Determination of the biaxial strain in the (001) plane at which NbSiAs (P4/nmm) attains a prescribed density

The following question is considered: at which biaxial strain in the (001) plane is a density of 7.00 g/cm³ obtained for NbSiAs (P4/nmm), within 0.02 g/cm³? It is answered by calculations with PBE in Quantum ESPRESSO 7.5. The settings open to calculation are restricted to -3.6, -2.4, -1.2 and 0 %.

The search is begun at 0 %, where 6.63 g/cm³ is obtained. Because the current result is too low and stretching a crystal usually lowers its density, the search proceeds to −1.2 %. The value found there is 6.75 g/cm³. A straight line through the last two runs reaches the target at about −3.7 %. The nearest available setting is −3.6 %, which gives 6.99 g/cm³. The deviation from the target of 7.00 g/cm³ is within the tolerance, so the search stops here, after three runs in all.

The runs described above are listed in the table below in the order in which they were carried out.

```
strain (%)  density (g/cm³)
0                      6.63
−1.2                   6.75
−3.6                   6.99
```